This search looks for the share of P replaced by As at which MgP4 (P2_1/c) reaches a refractive index at 193 nm of 1.27, within 0.02. I ran the calculations with PBEsol in VASP. Only the settings 0, 12.5, 50, 75 and 100 % are open to me for calculations.

The first run, at 50 %, gave 1.44. With the value too high and only one run done, I chose 12.5 % as a probe. It gave 1.62.

From a straight line through the last two runs I expected the target near 85 %. The run at 75 %, the nearest setting, gave 1.34. The linear estimate from the two latest runs is 91 %. Taking the nearest setting, 100 %, I obtained 1.26. The result lies within the tolerance of the target, so no further runs are needed.